The target was a volume per atom of 11.77 Å³ for Y2Ti2O7 (Fd-3m), with a tolerance of 0.02 Å³, and the setting to find was the biaxial strain in the (111) plane. All runs used PET-MAD-S 1.6 in UPET. Only the settings -1.6, -0.8, 0, +0.8 and +1.6 % were available for runs, so I could not check anything in between.

The first run, at 0 %, gave 11.72 Å³.

The result so far was too low, and stretching a crystal usually gives it more volume. That pointed to +0.8 % as the next setting, which gave 11.84 Å³.

I stopped once it was clear that no setting would work. 0 % and +0.8 % are neighbours, and their results enclosed 11.77 Å³, but neither came within the tolerance. A straight line through the two results crosses the target at about +0.33 %. The closest actual result was 11.72 Å³, for 0 %.